The question is which share of Al replaced by Ga gives Al3InO6 (R3) a lattice parameter a of 5.117 Å, allowing 0.008 Å. It is settled by r2SCAN calculations in the unnamed plane-wave code. Calculations are available only at the following settings: 0, 33.3, 66.7 and 100 %.

The search begins at 0 %, with a result of 4.952 Å.

Too low a value at the very first setting, which lies at one end of the range, leaves settings on one side only. Of these, 66.7 % is tried next and gives 5.062 Å.

A further step in the same direction, to 100 %, returns 5.118 Å.

The search is complete after three runs, since the result lies within the tolerance.

By interpolation, the setting for exactly 5.117 Å is about 99.4 %.